Calculations with PET-MAD-S 1.6 (UPET) were run on one candidate after the other to find which of 12 crystals of the Cu3Au type has a transverse speed of sound of 1.87 km/s, with a tolerance of 0.07 km/s. Earlier calculations provide the mean nearest-neighbour distance of each candidate, as given in the table below.

```
candidate  mean nearest-neighbour distance (Å)
AgPd3                                   2.8000
NaCd3                                   3.1791
CuRh3                                   2.6614
TaIr3                                   2.7601
TaRh3                                   2.7351
ZrIn3                                   3.1637
TaRu3                                   2.7417
Mg3Sn                                   3.1500
ThSc3                                   3.3547
YIn3                                    3.2618
Al3Ag                                   2.8339
ScPd3                                   2.8100
```

In earlier results for crystals of the Cu3Au type, a larger mean nearest-neighbour distance usually came with a lower transverse speed of sound. Candidates were selected with this in mind.

To begin, Al3Ag is taken, giving a transverse speed of sound of 2.71 km/s. As the value is above the target, Mg3Sn is chosen next for its larger mean nearest-neighbour distance of 3.1500 Å, and it gives 2.82 km/s. Contrary to the rule of thumb, the value for Mg3Sn lies further from the target, which indicates that the mean nearest-neighbour distance alone does not decide the outcome. As the value is above the target, ThSc3 is chosen next for its larger mean nearest-neighbour distance of 3.3547 Å, and it gives 1.90 km/s. This crystal is therefore the one sought, and the search ends here.